To find out at which strain along [100] under uniaxial stress the volume per atom of V2Al5 (P4/mbm) equals 15.503 Å³ within 0.010 Å³, a series of PBEsol runs was made in SIESTA 5.4.2. We only have calculations at -1, -0.5, 0, +0.5 and +1 %, so those are the settings to choose from.

At 0 %, the first result is 15.574 Å³. So far the result is too high. We know that stretching a crystal usually gives it more volume, so the search moves to -1 %. That run gives 15.473 Å³. Drawing a straight line through the last two results puts the target near -0.70 %. The nearest setting we can use is -0.5 %, with a result of 15.523 Å³. This search has no setting that works. The target of 15.503 Å³ sits between the results for -1 % and -0.5 %, which are next to each other among the available settings, and neither is close enough. Of the two, -0.5 % comes nearest with 15.523 Å³. A linear interpolation gives about -0.70 % for the target.